Candidates among crystals that contain antimony with a prescribed Young's modulus

A crystal with a Young's modulus of 68.2 GPa, to within 2.0 GPa, is to be found among 16 crystals that contain antimony. Each candidate is calculated in turn with PET-OMat-S in UPET.

For each candidate, the volume per atom had already been calculated. These values are collected in the table below.

```
candidate          structure  volume per atom (Å³)
Ga3InSb4               I-42m                 31.56
Ce2GaSb4As              Cmmm                 25.04
Ga4In4Bi3SbAs4           R3m                 31.10
Al3Sb2P                I-4m2                 26.78
MgNi2Sb              Heusler                 14.70
AlGaInSbAs2           Pmn2_1                 27.69
Al2InSb2As              Imm2                 29.80
Ga5Sb2As2P               R3m                 25.66
Ga2In4SbAs5               C2                 28.71
GaIn2SbAs2                Cm                 29.69
VOsSb           half-Heusler                 18.78
Al2In3Sb3P2             Imm2                 29.72
Rb2Mg2BiSb              P4mm                 36.02
AlGa3In2Sb5As             Cm                 31.07
Li2TaSbO6                 R3                 10.74
AlGaIn2SbAs3            Pmm2                 28.02
```

For crystals that contain antimony, earlier results indicate that the Young's modulus mostly falls as the volume per atom rises. Candidates were therefore chosen on this basis.

Ga5Sb2As2P is calculated first. A Young's modulus of 82.8 GPa is obtained.

The last value lies above the target. Moving to a larger volume per atom, AlGaIn2SbAs3 (28.02 Å³) is calculated, and 71.8 GPa is obtained.

A straight line through the last two results puts the target at a volume per atom of about 28.79 Å³. Of the remaining candidates, Ga2In4SbAs5 comes closest with 28.71 Å³, and it gives 67.8 GPa.

The target 68.2 GPa is thereby met, so this crystal was taken as the one looked for.